Calculations with PET-MAD-S 1.6 in UPET were made, one candidate at a time, to find which of 10 crystals that contain fluorine had a density of 4.4 g/cm³ within 0.1 g/cm³.

The table below lists the known mean atomic mass of each candidate.

```
candidate  structure  mean atomic mass (u)
SnPbCl2F2       P4mm                 72.47
Rb2CuBiF6     P4/mmm                 55.75
NaInF4          R-3m                 35.63
InF3            R-3c                 42.95
BiF3       ReO3 type                 66.49
La2CF           R-3m                 77.21
LiAlF4         P-43m                 18.32
Rb2SrZnF6     P4/mmm                 43.79
PbF2            Pnma                 81.73
BaPbF6          R-3m                 57.31
```

For crystals that contain fluorine, a higher mean atomic mass had mostly gone with a higher density in earlier results, and this was used to decide which candidate to try.

The first candidate was LiAlF4, with a density of 2.6 g/cm³. Since the value fell short of the target, Rb2SrZnF6, with its higher mean atomic mass of 43.79 u, was taken next, giving 4.1 g/cm³. The result was too low. Next came BaPbF6, with a higher mean atomic mass of 57.31 u, which gave 6.0 g/cm³. Since the value exceeded the target, Rb2CuBiF6, with its lower mean atomic mass of 55.75 u, was taken next, giving 5.1 g/cm³. Across four runs, the best result was 4.1 g/cm³, obtained for Rb2SrZnF6. The results and the rule guiding the search indicated that the wanted crystal should have a mean atomic mass between 43.79 u and 55.75 u. Since no untried candidate lay in that range, the search was ended there.